The target is a lattice parameter a of 5.6805 Å for PtP2 (Pa-3), to within 0.0500 Å. The setting varied is share of P replaced by Bi, and each run uses PBEsol in GPAW 26.7.0. Of all possible settings, only 0, 25, 62.5, 75 and 100 % are covered by calculations.

Starting at 25 % yields 5.9746 Å. This is too high. A single run does not show which way to go, so a second run is made at 62.5 %. It gives 6.3495 Å. The direction was wrong. At 0 %, on the other side, the result is 5.7016 Å. After three runs, the setting 0 % meets the target of 5.6805 Å with a result of 5.7016 Å.

The runs described above are listed below in the order in which they were made.

| share replaced (%) | a (Å) |
|---|---|
| 25 | 5.9746 |
| 62.5 | 6.3495 |
| 0 | 5.7016 |